### Finding the pressure that gives Mg (diamond) a chosen density

For Mg (diamond), the density should reach 1.25 g/cm³, give or take 0.04 g/cm³. The setting varied is the pressure, and each run uses PBEsol in the unnamed plane-wave code. Runs are available only at the following settings: -2, -1, 0, 0.3, 0.7, 1.5, 3, 5, 7.5 and 10 GPa.

A first run at 0 GPa yields 1.03 g/cm³. At this point the value is too low. We know that pressure raises the density. Following that, the next choice is 5 GPa, and the result is 1.34 g/cm³. A linear estimate from the last two runs points to about 3.55 GPa. The run is made at 3 GPa, the nearest available setting, and yields 1.24 g/cm³. That is within the tolerance, so the search ends here.